Which of the crystals that contain phosphorus has the wanted minimum direct gap

Aim: among 10 crystals that contain phosphorus, find one with a minimum direct gap of 1.2 eV, within 0.1 eV. Candidates are calculated one by one with rev-vdW-DF2 in VASP. The structures used here were relaxed in advance at the PBE level.

Known in advance for every candidate is its mean atomic mass, given here.

| candidate | structure | mean atomic mass (u) |
|---|---|---|
| AlIn2AsP2 | P3m1 | 65.6 |
| Al5As4P | R3m | 46.6 |
| GaP | wurtzite | 50.3 |
| InP | wurtzite | 72.9 |
| BP | wurtzite | 20.9 |
| Al3B3PN5 | P3m1 | 17.9 |
| Li2MgPbP2O8 | P-3 | 31.1 |
| Bi4PBrO4 | C2/m | 101.1 |
| Al4Ga4P7N | Cm | 38.6 |
| AlP | wurtzite | 29.0 |

For crystals that contain phosphorus, earlier results link a higher mean atomic mass with a smaller minimum direct gap in most cases. That trend steers the choice of candidate.

Starting with Al5As4P, the result is 1.9 eV. Above the target, so the search moves to a higher mean atomic mass. GaP, with 50.3 u, gives 1.2 eV. This is the crystal that was looked for, so the search ends here.